To find the biaxial strain in the (110) plane that brings the mean nearest-neighbour distance of GaSb (zinc blende) to 2.652 Å (tolerance 0.001 Å), we ran a series of PBEsol calculations in GPAW. Only the settings -0.75, 0, +0.75 and +1.5 % are accessible in the present set of runs.

The first run, at 0 %, gives 2.646 Å. At this stage the result was too low. It is known that stretching a crystal usually moves its atoms apart, so +1.5 % was chosen next, giving 2.658 Å.

Linear estimation from the last two results places the target near +0.75 %, so we ran +0.75 %, which yields 2.652 Å. Since this result is within the tolerance, no further runs were needed. In total, the search took three runs.